Which biaxial strain in the (001) plane brings the density of Si5GeN8 (Pm) to 3.549 g/cm³, within 0.007 g/cm³? PBE calculations in CP2K give the answer. We can run at -1.5, -0.75, 0, +0.75 and +1.5 % only.

The first run, at 0 %, gives 3.512 g/cm³.

Stretching a crystal usually lowers its density. With the current value too low, the next setting is -0.75 %, which yields 3.546 g/cm³.

The target, 3.549 g/cm³, is reached within tolerance, so the search ends here after two runs.